At which strain along [001] under uniaxial stress does the band gap of SiGeO4 (P2_1/c) come to 2.891 eV, within 0.004 eV? This is determined below with PBEsol in VASP. The settings considered here are restricted to 0, +0.75, +1.5 and +2.25 %.

The search is begun at +0.75 %, where 2.947 eV is found. The value is too high. To determine which way the setting should be changed, a further run is performed at +2.25 %, which gives 2.892 eV. The result is therefore sufficiently close to the target of 2.891 eV, and no further runs were needed.